Candidates: 9 crystals of space group P-6m2 that contain carbon. Target Debye temperature: 456.7 K, within 4.0 K. Method: r2SCAN in the unnamed plane-wave code, one candidate at a time.

Each candidate has a mean nearest-neighbour distance from earlier calculations. These are listed below.

```
candidate  mean nearest-neighbour distance (Å)
NbMoSiC                                 2.2841
Mo2SiC                                  2.2929
Nb2SiC                                  2.3697
W2MoC3                                  2.1964
TaNb2CN2                                2.2209
Mo2GeC                                  2.3095
NbAlMoC                                 2.3067
NbW2C3                                  2.2014
TiNbAlC                                 2.3162
```

Earlier results for crystals of space group P-6m2 that contain carbon show a trend. Those with a larger mean nearest-neighbour distance mostly have a lower Debye temperature. This guides the choice. TaNb2CN2 is calculated first. It gives 659.3 K. The value lies above the target. A candidate with a larger mean nearest-neighbour distance is needed. Nb2SiC, at 2.3697 Å, gives 458.7 K. The result matches 456.7 K. This crystal is the answer.